Crystals of three elements screened for a given effective hole mass

Among 10 crystals of three elements, one with an effective hole mass of 2.3 mₑ, within 0.1 mₑ, was sought. Each candidate was calculated in turn with LDA in GPAW 26.7.0. The structures used here came from an earlier relaxation with PBEsol.

The table below lists the minimum direct gap of each candidate, taken from earlier calculations.

\begin{tabular}{lrr}
\hline
candidate & structure & minimum direct gap (eV) \\
\hline
Ga2AsP & Cmm2 & 0.999 \\
Si3GeO8 & C2 & 4.668 \\
SiGeS4 & I-4 & 2.450 \\
Al3BiO6 & Cm & 0.430 \\
B2PN & P-4m2 & 0.383 \\
BaGeO3 & P6\_3mc & 3.526 \\
Al8SbAs7 & Pm & 1.117 \\
ScTaO4 & Cmmm & 2.486 \\
Mg3Te2S & I-4m2 & 1.942 \\
GaAlP2 & P-4m2 & 1.507 \\
\hline
\end{tabular}

Among crystals of three elements, earlier results had shown that the effective hole mass was mostly larger where the minimum direct gap was larger. The candidates were picked with this in mind.

1. The calculation for B2PN, taken first, gave 0.3 mₑ.
2. The value was below the target. A larger minimum direct gap was needed, and BaGeO3, at 3.526 eV, gave 2.1 mₑ.
3. The result was too low. Next came Si3GeO8, with a larger minimum direct gap of 4.668 eV, which gave 2.3 mₑ.

This crystal met the target within the tolerance, so the search ended here.